Target: a shear modulus of 63.7 GPa, tolerance 5.0 GPa, among 14 crystals of two elements. The calculations use r2SCAN in GPAW 26.7.0 and treat one candidate at a time. The table lists the volume per atom of every candidate, taken from earlier calculations.

\begin{tabular}{lrr}
\hline
candidate & structure & volume per atom (Å³) \\
\hline
NbSi2 & I4/mmm & 14.68 \\
Cd2Ge & antifluorite & 23.04 \\
TaC & NiAs type & 11.72 \\
AlNi & R-3m & 12.23 \\
MnIn2 & P4/mmm & 22.48 \\
TaAs & rock salt & 18.04 \\
Al2Ir & antifluorite & 16.78 \\
TiIn & P4/mmm & 18.85 \\
Li3Pb & Fm-3m & 18.64 \\
TaTe4 & P4/mcc & 30.05 \\
Al2Co & I4/mmm & 12.58 \\
YIn3 & Cu3Au type & 24.42 \\
TiZn & CsCl type & 15.23 \\
RbF & rock salt & 22.42 \\
\hline
\end{tabular}

The choice follows a trend seen in earlier results for crystals of two elements. Those with a larger volume per atom mostly have a lower shear modulus. For YIn3, the first candidate, the calculation gives 29.0 GPa. Since the value is too low, we choose RbF, whose volume per atom is smaller at 22.42 Å³. Its result is 11.2 GPa. The result for RbF moves away from the target, against the rule of thumb, so the volume per atom does not decide everything. Since the value is too low, we choose Al2Ir, whose volume per atom is smaller at 16.78 Å³. Its result is 44.6 GPa. The linear estimate from the last two results is a volume per atom of about 13.55 Å³. The nearest remaining candidate is Al2Co, at 12.58 Å³, which gives 67.2 GPa. The value falls within the tolerance, which makes this the crystal the search looks for.